A value of the biaxial strain in the (0001) plane is looked for at which the volume per atom of TiHgB2O6 (R-3) lies within 0.010 Å³ of 10.853 Å³. The calculations are done in MACE with MACE-MPA-0. The choice of settings is limited, since a run can be set up only at -1.5, -0.75, 0, +0.75 and +1.5 %.

At 0 %, the first run gives 10.886 Å³. The result obtained so far is too high. This can be corrected by using the fact that stretching a crystal usually gives it more volume. On that basis -1.5 % is chosen, giving 10.742 Å³. The target is enclosed by the results at -1.5 % and 0 %. For this reason -0.75 %, between them, is tried next. It gives 10.812 Å³. No available setting gives a result within the tolerance. The target, 10.853 Å³, falls between the results of -0.75 % and 0 %, which are adjacent settings. Of these, 0 % comes closest, with 10.886 Å³. If a straight line is drawn between the two results, it meets the target at roughly -0.33 %.